At which share of Si replaced by Ge does Si3Sn (Fmm2) have a volume per atom of 25.97 Å³? A deviation of up to 0.09 Å³ is accepted. The search uses GFN1-xTB calculations run in tblite 0.8.0. No runs can be made at settings other than 0, 33.3, 66.7 and 100 %.

The search starts at 66.7 %. The result is 26.62 Å³. The value is too high. A single run cannot show the direction. So a second run is made at 0 %, giving 25.44 Å³. By a straight line through the last two points, the target lies near 30 %. 33.3 % is the nearest setting available. It yields 25.94 Å³. This matches the target of 25.97 Å³ closely enough. The search ends.